We searched for the share of Mg replaced by Cd that brought the density of MgO (rock salt) to 5.92 g/cm³, within 0.20 g/cm³, using PBE calculations performed with SIESTA 5.4.2. The grid of settings comprised 0, 25, 50, 75 and 100 % only.

The search began at 75 %, where the value was 6.84 g/cm³. The result exceeded the target. With only one point available, the direction of change was unknown, and a further run at 25 % gave 4.67 g/cm³. From the last two points, a linear estimate put the target at roughly 54 %. The closest setting, 50 %, was used next and gave 5.79 g/cm³. With this result inside the tolerance, the search ended.